How to set the share of Hf replaced by Sn so that HfS2 (CdI2 type) reaches a chosen volume per atom

At what share of Hf replaced by Sn does HfS2 (CdI2 type) reach a volume per atom of 22.739 Å³, to within 0.040 Å³? Calculations with rVV10 in the unnamed code can settle this. For this one, runs can be done at 0, 25, 50, 75 and 100 % and nowhere in between.

The first run, at 25 %, gives 23.081 Å³. Too high, but a single run doesn't show the trend. A second run at 50 % gives 23.353 Å³. Wrong direction. Trying the other side, at 0 %, gives 22.720 Å³. That is within the tolerance, so the search stops here. For exactly 22.739 Å³, interpolation between the runs gives about 1.3 %.

The table below lists every run from above in the order it was carried out.

| share replaced (%) | volume per atom (Å³) |
|---|---|
| 25 | 23.081 |
| 50 | 23.353 |
| 0 | 22.720 |